### Which of the crystals that contain gallium has the wanted formation energy

The task is to find, among 14 crystals that contain gallium, one with a formation energy of -0.0858 eV/atom, give or take 0.0200 eV/atom. Each candidate is calculated in turn with PET-OMat-S in UPET 0.3.1.

The following table lists the known mean atomic mass of each candidate:

```
candidate	structure	mean atomic mass (u)
Ga7Mo	Fm-3m	73
Ga3InS6	R3	52
Zn3GaNi3As	Amm2	65
GaCu6Bi	Pmm2	82
Ga3Sb2As	P3m1	88
GaIn3N4	P-43m	59
Al4GaIn7N12	P3m1	48
Cs2RbGa9	I-4m2	82
NaLiGa8	C2/m	59
BaLiGaP2	I-4m2	55
Ga12Mo	Im-3	72
Ga4AsP2N	R3m	54
YGaIn2N4	Cm	56
Li4Al2Ga4GeSn	Cm	46
```

In earlier results for crystals that contain gallium, those with a higher mean atomic mass mostly had a higher formation energy. This rule shapes which candidate comes next. We start with Li4Al2Ga4GeSn. The calculation gives -0.1907 eV/atom. The result is too low. The next pick is Ga3InS6, with a higher mean atomic mass of 52 u. It returns -0.4781 eV/atom. With Ga3InS6, the value went the wrong way. The mean atomic mass clearly does not tell the whole story. We continue. To bring the value up, Ga7Mo with a higher mean atomic mass (73 u) is calculated next: 0.0966 eV/atom. The last two results define a straight line. It reaches the target at a mean atomic mass of roughly 66 u. Zn3GaNi3As, at 65 u, is the nearest candidate left, and it gives -0.0973 eV/atom. It lies within the tolerance, so this is the crystal that was sought. The search took four runs.